This search determines which of 12 crystals that contain gold reaches a density of 11.01 g/cm³ within 0.20 g/cm³. The density is obtained with PBE+D3(BJ) in Quantum ESPRESSO 7.5, for one candidate per run. Known values of mean atomic mass for all candidates:

| candidate | structure | mean atomic mass (u) |
|---|---|---|
| Au2ICl | P4mm | 139.1 |
| LiAuICl | Pmm2 | 91.6 |
| AuHg3O2 | Pmma | 138.5 |
| AuSn4 | Ccce | 134.4 |
| CuAu2Br2Cl | P3m1 | 108.8 |
| CdAu2GeO4 | P-3m1 | 80.4 |
| NaAuICl | Pmm2 | 95.6 |
| AuAsPF | P3m1 | 80.5 |
| AuSn | NiAs type | 157.8 |
| AlAuSeO | R3m | 79.7 |
| AuHg3 | Cu3Au type | 199.7 |
| Au2BrCl | I-4m2 | 127.3 |

Selection rule, valid for crystals that contain gold: a higher mean atomic mass mostly indicates a higher density, according to earlier results.

Run 1, NaAuICl: 5.98 g/cm³. To raise the result, AuSn is chosen, whose mean atomic mass is higher (157.8 u). Its value is 11.43 g/cm³. The two most recent results, on a straight line, reach the target at a mean atomic mass of approximately 153.0 u. Calculated next: Au2ICl (139.1 u), with 9.17 g/cm³. Outcome: no match. Expected range of mean atomic mass, derived from the results so far and the search rule: 139.1 u to 157.8 u. Untried candidates within this range: none. Closest computed value: 11.43 g/cm³, for AuSn. Runs performed: three runs.